Calculations with PBEsol in VASP 6.6.1 are used to find the strain along [010] under uniaxial stress at which Co2RhIr (Cm) has a volume per atom of 12.202 Å³, to within 0.010 Å³. At settings other than -2, -1, 0, +1 and +2 %, no runs could be done.

A first run at 0 % results in 12.077 Å³. Up to this point the value was too low. It is known that stretching a crystal usually gives it more volume, so the search moved to +2 % and obtained 12.198 Å³. The result lies close enough to 12.202 Å³ to count as a match, and the search stopped here.